Target: volume per atom of Cu2ZnSnSe4 (I-4) equal to 23.43 Å³, within 0.02 Å³. The biaxial strain in the (001) plane needed is found from PBE+D3(BJ) calculations in SIESTA. Runs are possible only at the following settings: -2.25, -1.5, -0.75 and 0 %.

A first run at 0 % gives 23.65 Å³. Because stretching a crystal usually gives it more volume, and the value obtained so far is too high, the search was moved to −0.75 %. This run gave 23.54 Å³. By a straight line through the two latest results, the target lies at about −1.50 %. The run at −1.5 %, nearest to it, gives 23.42 Å³. The result lies within the tolerance of the target, so the search was ended after three runs.